**Adjusting biaxial strain in the (001) plane to reach a given minimum direct gap in CsPbCl3 (cubic perovskite)**

This search finds the biaxial strain in the (001) plane for which CsPbCl3 (cubic perovskite) reaches a minimum direct gap of 3.59 eV, with a tolerance of 0.01 eV. Runs use GLLB-SC in GPAW 26.7.0. Crystal structures were relaxed beforehand with r2SCAN. Permitted settings for the runs are -1, -0.5, 0, +0.5 and +1 %. Intermediate values are not available.

Starting at 0 % gives 3.55 eV.

This is too low, and one run does not show which direction raises it. A second run at -0.5 % gives 3.45 eV.

The last step went the wrong way. The next run, on the other side at +0.5 %, gives 3.59 eV.

The result lies within the tolerance, and no further runs are needed.